I want the density of ZrPbSeO2 (P4/mmm) to come to 7.416 g/cm³, within 0.030 g/cm³, and I search for the pressure that achieves this with PBEsol calculations in VASP. Runs are available at 0, 2.5, 5 and 7.5 GPa and at no other setting.

At 2.5 GPa, the first result is 7.477 g/cm³.

The current result is too high. I use the fact that pressure raises the density to choose the side, and run 0 GPa. The result is 7.307 g/cm³. The target of 7.416 g/cm³ falls between the results of the neighbouring settings 0 GPa and 2.5 GPa, and neither lies within the tolerance. So I end without a match and note 2.5 GPa as the closest, with 7.477 g/cm³. Drawing a straight line between the two results, I estimate about 1.6 GPa.